Choosing the biaxial strain in the (001) plane for a set density in InN (zinc blende)

The question is which biaxial strain in the (001) plane brings the density of InN (zinc blende) to 6.80 g/cm³ within 0.01 g/cm³. It is answered by runs with PBE in VASP 6.6.1. Runs are possible only at -4.5, -3, -1.5 and 0 %.

At 0 %, the first calculation gives 6.64 g/cm³. So far the value is too low. It is known that stretching a crystal usually lowers its density. This points to −3 % as the next setting. The result is 6.80 g/cm³. This is within the tolerance of the target. The search ends with two runs in total.